At which strain along [100] under uniaxial stress does the density of Fe2CoNi3Pt2 (Pmmm) reach 12.848 g/cm³, within 0.004 g/cm³? PBEsol calculations in VASP are used to find out. Runs are restricted to -2.25, -1.5, -0.75 and 0 %, with no intermediate settings possible.

We start at 0 % and obtain 12.816 g/cm³.

Because stretching a crystal usually lowers its density, a value that is too low points to -0.75 % as the next setting. That run gives 12.848 g/cm³. This meets the target: at -0.75 % the value is 12.848 g/cm³, after two runs.